Which strain along [001] under uniaxial stress brings the volume per atom of ZrTi3N4 (C2/m) to 10.222 Å³, within 0.007 Å³, was established by successive PBE calculations with VASP 6.6.1. Only the settings -1.5, -0.75, 0, +0.75 and +1.5 % can be examined, as the runs are restricted to these values.

The search begins at 0 %, where the value is 10.281 Å³. Because stretching a crystal usually gives it more volume, a result that is too high points to the side of the range where -0.75 % lies, and the run at that setting gave 10.244 Å³. From the last two runs, a linear estimate puts the target at roughly -1.20 %. The closest setting that can be used is -1.5 %, where the value is 10.207 Å³. No available setting meets the target of 10.222 Å³ within the tolerance. It falls between the results of the adjacent settings -1.5 % and -0.75 %, of which -1.5 % comes closest with 10.207 Å³. Linear interpolation between them places the target at roughly -1.20 %.